## Finding the pressure that gives InAu2 (P6_3/mmc) a target lattice parameter c

We look for the pressure at which InAu2 (P6_3/mmc) has a lattice parameter c of 5.752 Å, within 0.010 Å, using PBE calculations in VASP 6.6.1. Calculations are available only at the following settings: 0, 5, 10 and 15 GPa.

At 10 GPa, the result is 5.676 Å. So far the result is too low. It is known that pressure usually shortens the lattice parameters. The search therefore continues with 0 GPa and obtains 5.835 Å. Drawing a straight line through the last two results puts the target near 5.2 GPa. At the nearest setting, 5 GPa, the result is 5.746 Å. This lies within the tolerance of the target, so the search ends after three runs.